At which pressure does the lattice parameter a of RbPbI2Br (P4/mmm) come to 6.1177 Å, within 0.0100 Å? This is answered with calculations using PBE in ABINIT 10.8.3. At settings other than 0, 1, 2 and 3 GPa, no runs could be done.

The first run, at 2 GPa, gives 6.1928 Å.

Up to this point the value was too high. It is known that pressure usually shortens the lattice parameters, so the search moved to 3 GPa and obtained 6.1146 Å.

This is within the tolerance, so the search ended after two runs.

An interpolation between the runs gives about 2.96 GPa as the setting for exactly 6.1177 Å.